We want to find, among 9 crystals that contain potassium, one with a band gap of 1.0 eV (within 0.1 eV). Each candidate is calculated in turn using PBEsol in GPAW 26.7.0.

The table below lists the mean atomic mass of each candidate, which is known in advance.

| candidate | mean atomic mass (u) |
|---|---|
| KMoSO (R3m) | 46 |
| KZr2BiO6 (P4/mmm) | 53 |
| KLaHfNbO6 (F-43m) | 55 |
| K2SnF6 (P-3) | 35 |
| KSc2AgO4 (C2/m) | 38 |
| KYAu10 (P6/mmm) | 175 |
| RbKPtI6 (F-43m) | 120 |
| K2SnCl6 (P4/mnc) | 46 |
| K4AgAuBiSb (Cm) | 99 |

To choose the next candidate, it helps that for crystals that contain potassium a higher mean atomic mass has mostly gone with a smaller band gap in earlier results.

Starting with K2SnCl6, the calculated band gap is 2.7 eV. Since the result is too high, I moved to a crystal with a higher mean atomic mass, namely K4AgAuBiSb (99 u), which gives 1.0 eV. So this is the one, and the search ends after two runs.